Finding the biaxial strain in the (0001) plane that gives InN (wurtzite) the wanted density

This memo describes a search for the biaxial strain in the (0001) plane at which InN (wurtzite) has a density of 7.014 g/cm³, within 0.010 g/cm³. Each run is a calculation with LDA in VASP 6.6.1. Runs are possible at -0.8, 0, +0.8 and +1.6 % and at no other setting.

The first run, at 0 %, gives 7.080 g/cm³.

The value so far is too high. Since stretching a crystal usually lowers its density, the next run moves to +1.6 %, which gives 6.951 g/cm³.

The straight line through the last two points crosses the target at about +0.82 %. Running at +0.8 %, the closest available setting, gives 7.014 g/cm³.

This meets the tolerance, and no further runs are needed.

For reference, all runs are collected in the following table in the order they were made.

```
strain (%),density (g/cm³)
0,7.080
1.6,6.951
0.8,7.014
```